The aim was to find the pressure that brings the volume per atom of ZrSe2 (CdI2 type) to 24.4 Å³, within a tolerance of 0.1 Å³, on the basis of r2SCAN+rVV10 calculations carried out in VASP. Runs can be carried out only at 0, 0.5, 1 and 2 GPa, with no intermediate settings.

The first run, at 0.5 GPa, gives 25.3 Å³. With the current value too high, the choice of the next setting follows from the fact that pressure lowers the volume per atom. Accordingly, 2 GPa is calculated next and yields 24.4 Å³. The value is within the tolerance, which ends the search.